The pressure at which the lattice parameter c of YScGaN3 (Imm2) reaches 9.36 Å, within 0.01 Å, is determined from PET-MAD-S 1.6+D3(BJ) calculations performed with UPET 0.3.1. Only the settings 0, 2.5, 5, 7.5 and 10 GPa were accessible to the calculations.

An initial run at 0 GPa yields 9.50 Å. The value obtained so far was too high. Since pressure usually shortens the lattice parameters, the search was moved to 5 GPa, where 9.43 Å was obtained. The target is estimated at roughly 10.0 GPa by a straight line through the last two points. The calculation is performed at the nearest available setting, 10 GPa, giving 9.36 Å. The tolerance is therefore satisfied, and the search was completed after three runs.

Every run is reported in the table below in the order in which it was made.

\begin{tabular}{lr}
\hline
pressure (GPa) & c (Å) \\
\hline
0 & 9.50 \\
5 & 9.43 \\
10 & 9.36 \\
\hline
\end{tabular}